Searching among crystals of space group Cmc2_1 for a particular band gap

My aim was a crystal with a band gap of 0.949 eV, within 0.060 eV, chosen from 9 crystals of space group Cmc2_1. I calculated each candidate's band gap in turn with LDA in GPAW 26.7.0. I used crystal structures that had already been relaxed with PBEsol.

The mean atomic mass is already known for all candidates, as listed here:

\begin{tabular}{lr}
\hline
candidate & mean atomic mass (u) \\
\hline
Ti2N2O & 28 \\
Ge2N2O & 38 \\
Ba2InSbS5 & 75 \\
Al2InAs3 & 66 \\
Ba2InSbSe5 & 101 \\
Li2PbO3 & 45 \\
Ba2InSbTe5 & 128 \\
Sc2AlN3 & 26 \\
Ag2GeO3 & 56 \\
\hline
\end{tabular}

Among crystals of space group Cmc2_1, earlier results suggest that a higher mean atomic mass mostly goes with a smaller band gap. That gave me a way to choose. The search opens with Al2InAs3, whose band gap turns out to be 1.010 eV. The result is above the target, so I picked Ba2InSbS5, whose mean atomic mass is higher at 75 u. It gives 0.985 eV. That value is what I was looking for, so the search ends with this crystal.